Calculations with PET-MAD-S 1.6, performed with UPET 0.3.1, are used to establish at which strain along [001] under uniaxial stress the mean nearest-neighbour distance of Si5Ge2C3 (Imm2) comes to 1.9998 Å within 0.0005 Å. The settings open to calculation are restricted to 0, +1, +2 and +3 %.

A first calculation is made at 0 %, giving 1.9953 Å. The value obtained so far is too low. Since stretching a crystal usually moves its atoms apart, the next run is made at +2 %, which gives 2.0007 Å. The target lies between the results at 0 % and +2 %, so the next run is made at +1 %, between the two. It gives 1.9982 Å. Between +1 % and +2 %, which are adjacent among the available settings, the result passes through the target of 1.9998 Å. Neither setting, however, gives a value within the tolerance. The nearest value, 2.0007 Å, is found at +2 %, and a straight line between the two results meets the target at about +1.6 %.